For ReMoO5 (Cc), I determine with SevenNet-0 calculations in SevenNet the pressure at which the volume per atom comes to 11.6 Å³ within 0.1 Å³. I could only run calculations at 0, 2, 4 and 8 GPa, so the answer is restricted to these settings.

My first run, at 0 GPa, gives 12.1 Å³. At this point my result was too high. It is known that pressure lowers the volume per atom, so the next setting I chose was 4 GPa, and it yielded 11.6 Å³. This is close enough to 11.6 Å³ to meet the tolerance, and I stopped there.